### Finding the biaxial strain in the (111) plane that gives GaCo (CsCl type) a chosen Fermi velocity

We seek the biaxial strain in the (111) plane at which GaCo (CsCl type) has a Fermi velocity of 2.604 ×10⁵ m/s, to within 0.005 ×10⁵ m/s, and we use WC in FLEUR to find it. All structures enter these calculations after a prior relaxation with r2SCAN. The setting must come from the list -1.5, -0.75, 0, +0.75 and +1.5 %, as these are the only values at which a run is possible.

We start the search at +1.5 %, which gives 2.574 ×10⁵ m/s.

With the first run at the outermost setting and its value too low, all remaining settings lie on a single side. The calculation therefore continues with +0.75 %, which yields 2.602 ×10⁵ m/s.

Here the result reaches the target of 2.604 ×10⁵ m/s within the tolerance, and the search ends.